The aim was to find the biaxial strain in the (001) plane at which the volume per atom of Y2TaNbO8 (C2) reached 12.42 Å³ within 0.03 Å³. This was determined from SevenNet-l3i5 calculations in SevenNet. The grid of settings comprised -2, -1, 0, +1 and +2 % only.

The first run, at 0 %, gave 12.71 Å³.

Because stretching a crystal usually gives it more volume, and the result up to that point was too high, -2 % was chosen next. It gave 12.44 Å³.

This lay close enough to the target of 12.42 Å³, and the search stopped after two runs.